We seek the strain along [110] under uniaxial stress at which Sc2AlGaN4 (I-4) has a minimum direct gap of 3.071 eV, to within 0.006 eV, and we use r2SCAN-L in VASP 6.6.1 to find it. A relaxation with r2SCAN precedes these calculations and fixes the crystal structures. The setting must come from the list -3, -1.5, 0, +1.5 and +3 %, as these are the only values at which a run is possible.

The search opens with a run at 0 %. It yields 3.058 eV.

The result lies below the target. Since a single run does not show the direction, we try +1.5 % next and obtain 3.088 eV. No available setting meets the target of 3.071 eV. It lies between the results for the neighbouring settings 0 % and +1.5 %, but both miss the tolerance. The search reports 0 % as the closest, with 3.058 eV, and a linear interpolation places the target at about +0.7 %.